Sc2AlGaO6 (R3): pressure required for a given density

For Sc2AlGaO6 (R3), the density is to be brought to 4.590 g/cm³, within 0.010 g/cm³, by choice of pressure. Each run is a calculation with SevenNet-l3i5 in SevenNet 0.13.0. Only the following settings are available for calculation: 0, 2.5, 5, 7.5 and 10 GPa.

First run: 0 GPa, result 4.461 g/cm³. The value so far is too low. Since pressure raises the density, the next run uses 5 GPa. It gives 4.584 g/cm³. The deviation from the target 4.590 g/cm³ is within the tolerance. The search ends here.